Goal: find which of 10 crystals of two elements has a minimum direct gap of 4.0 eV, within 0.2 eV. The minimum direct gap is calculated for one candidate at a time with G0W0@PBE in ABINIT. Structures were relaxed beforehand with rev-vdW-DF2.

Candidates with their known mean atomic mass:

```
candidate          mean atomic mass (u)
BN (P-6m2)                           12
HgCl2 (P4_2/nmc)                     90
PbI2 (CdI2 type)                    154
SnSe2 (CdI2 type)                    92
HgI2 (P4_2/nmc)                     151
BAs (zinc blende)                    43
GaN (P-6m2)                          42
BN (NiAs type)                       12
PbBr2 (Cmce)                        122
WSe2 (P6_3/mmc)                     114
```

For crystals of two elements, earlier calculations found a smaller minimum direct gap mostly where the mean atomic mass is higher. The next candidate is picked on that basis.

1. A first calculation for BN (NiAs type) gives 5.9 eV.
2. Since the value is too high, HgCl2 is tried next for its higher mean atomic mass of 90 u. It gives 2.9 eV.
3. Since the value is too low, BAs is tried next for its lower mean atomic mass of 43 u. It gives 4.1 eV.

That matches the target of 4.0 eV within the tolerance. Search done after three runs.